Searching over the share of Ba replaced by Sr for a wanted density of Ba2NaLiH6 (Fm-3m)

Here we search for the share of Ba replaced by Sr that gives Ba2NaLiH6 (Fm-3m) a density of 3.043 g/cm³, to within 0.040 g/cm³. The calculations are done with PBE, using VASP. Before we look for an answer, keep in mind that calculations can only be run at a fixed set of settings, namely 0, 25, 50, 75 and 100 %.

Our first calculation is at 50 %, and the result is 3.263 g/cm³. So far the value is too high. To learn which way to move, we need a second point, and we take it at 0 %. The result is 3.649 g/cm³. A linear estimate from the last two runs puts the target at about 78 %. The nearest setting we can use is 75 %, which gives 3.056 g/cm³. This is close enough to the target of 3.043 g/cm³, so the search ends after three runs.